The effective electron mass of crystals that contain selenium and the search for a target value

Goal: an effective electron mass of 0.40 mₑ ± 0.02 mₑ among 12 crystals that contain selenium. Candidates are calculated one by one (r2SCAN+D3(BJ), VASP). The geometries come from an earlier relaxation with PBE+D3(BJ).

Known band gaps of the candidates, from earlier calculations:

```
candidate	structure	band gap (eV)
In4Se3S	R3m	0.621
Al3Ga5Se6S2	P3m1	1.305
In4TeSe2S	Cm	0.642
HgPbTeSe	P6_3mc	0.567
Sn4Se5S3	Pm	0.820
Sb4Se5S	Pmn2_1	1.015
BiSb3Te4Se2	Pm	0.306
In4TeSe2S	P3m1	0.623
Al2Ga5InSe8	P3m1	1.251
GeSnSe2S2	P2/m	0.490
Sn5Se7S3	Cm	0.874
Sb8SeS11	Pm	1.290
```

Earlier results for crystals that contain selenium show that those with a larger band gap mostly have a larger effective electron mass. This guides the choice.

1. Al2Ga5InSe8 comes first and yields 0.55 mₑ.
2. The result is too high. Sn5Se7S3, with the smaller band gap of 0.874 eV, follows and gives 0.32 mₑ.
3. By a straight line through the last two results, the target lies at a band gap of about 1.005 eV, so Sb4Se5S (1.015 eV) is next: 0.40 mₑ.

This matches 0.40 mₑ within the tolerance, so this crystal is the one looked for.